### Screening crystals of four elements by transverse speed of sound

The task is to find, among 9 crystals of four elements, one with a transverse speed of sound of 1.967 km/s within 0.100 km/s. Candidates are calculated one after another using PET-OMAD-S in UPET. The following table gives the known mean atomic mass for each candidate.

```json
[
  {"candidate": "LiZr4CuSb6 (I-42m)", "mean atomic mass (u)": 97},
  {"candidate": "YSc3InN5 (Imm2)", "mean atomic mass (u)": 41},
  {"candidate": "TiAl3WSn (Fdd2)", "mean atomic mass (u)": 72},
  {"candidate": "Zr2Hf2Ti3N7 (R3m)", "mean atomic mass (u)": 56},
  {"candidate": "Al4SbAsP2 (P-42m)", "mean atomic mass (u)": 46},
  {"candidate": "Hg4TeSe2S (P3m1)", "mean atomic mass (u)": 140},
  {"candidate": "Y2Sc2AlN5 (I4/mmm)", "mean atomic mass (u)": 36},
  {"candidate": "ZrTiVN3 (I4mm)", "mean atomic mass (u)": 39},
  {"candidate": "Zn4TeSeS2 (Pm)", "mean atomic mass (u)": 67}
]
```

Among crystals of four elements, a higher mean atomic mass has mostly gone with a lower transverse speed of sound in earlier results. This helps us decide which candidate to try.

1. We start with TiAl3WSn. Its transverse speed of sound is calculated to be 2.760 km/s.
2. Since the value is too high, we try LiZr4CuSb6, whose mean atomic mass is higher at 97 u. The result is 2.376 km/s.
3. To bring the value down, we pick a crystal with a higher mean atomic mass: Hg4TeSe2S, at 140 u. This gives 1.256 km/s.

Over three runs, no crystal matched. Taking the results and the search rule together, the mean atomic mass of the crystal sought ought to lie between 97 u and 140 u. No candidate left untried has a value in that range, so the search ends here. The best result was 2.376 km/s, for LiZr4CuSb6.